Goal: find which of 12 crystals that contain cobalt has a mean nearest-neighbour distance of 2.48 Å, within 0.01 Å. Candidates are calculated one at a time with LDA in Quantum ESPRESSO 7.5.

Each candidate's mean atomic mass is known beforehand:

```json
[
  {"candidate": "In2CoNi", "structure": "P4/mmm", "mean atomic mass (u)": 87},
  {"candidate": "FeCoB", "structure": "Ima2", "mean atomic mass (u)": 42},
  {"candidate": "Nb6CoCu", "structure": "Pm-3", "mean atomic mass (u)": 85},
  {"candidate": "ZrCoBi", "structure": "half-Heusler", "mean atomic mass (u)": 120},
  {"candidate": "Al2CoNi", "structure": "P4/mmm", "mean atomic mass (u)": 43},
  {"candidate": "ZrCoSb", "structure": "half-Heusler", "mean atomic mass (u)": 91},
  {"candidate": "TaAlCo2", "structure": "P4/mmm", "mean atomic mass (u)": 81},
  {"candidate": "HfCo2", "structure": "cubic Laves", "mean atomic mass (u)": 99},
  {"candidate": "GaCo", "structure": "CsCl type", "mean atomic mass (u)": 64},
  {"candidate": "Ga2CoNi", "structure": "P4/mmm", "mean atomic mass (u)": 64},
  {"candidate": "Co2IrSi3", "structure": "P4/mmm", "mean atomic mass (u)": 66},
  {"candidate": "ZrCo2", "structure": "cubic Laves", "mean atomic mass (u)": 70}
]
```

Among crystals that contain cobalt, a higher mean atomic mass has mostly gone with a larger mean nearest-neighbour distance in earlier results, and the choice follows this. Run 1, Ga2CoNi: 2.45 Å. Below target. The next candidate, Co2IrSi3, has a higher mean atomic mass of 66 u and gives 2.38 Å. Co2IrSi3 goes against the expected trend and lands further from the target, so more than mean atomic mass matters here. The search continues. Since the value is too low, we pick TaAlCo2, whose mean atomic mass is higher at 81 u. The result is 2.47 Å. The target of 2.48 Å is met, and the search ends with this crystal.